# Finding the biaxial strain in its plane that gives a target film height for TaSn3Se8 (single layer)

The aim is the biaxial strain in its plane at which TaSn3Se8 (single layer) has a film height of 3.12 Å (tolerance 0.01 Å). Runs were done with r2SCAN in VASP. Only 0, +1, +2 and +3 % can be run, and nothing in between.

A first run at 0 % yields 3.15 Å. Too high at the extreme setting means the remaining settings are all on one side. The next run uses +2 % and returns 3.08 Å. A straight-line estimate through the last two runs gives about +0.9 %. Running the nearest setting, +1 %, yields 3.12 Å. The target was 3.12 Å, and this result is within the tolerance, which ends the search.